Search over biaxial strain in the (001) plane for a target density in AlIn3As4 (Cm)

The question was at which biaxial strain in the (001) plane the density of AlIn3As4 (Cm) reaches 5.223 g/cm³, within 0.004 g/cm³. We answered it with PET-OMAD-S calculations in UPET. The possible settings were -1.5, -1, -0.5 and 0 %, and runs were restricted to these.

The search began at 0 %. The result was 5.198 g/cm³. Because stretching a crystal usually lowers its density and the last result was too low, the next setting followed directly: -0.5 %. Its run gave 5.225 g/cm³. This was close enough to 5.223 g/cm³, which ended the search after two runs.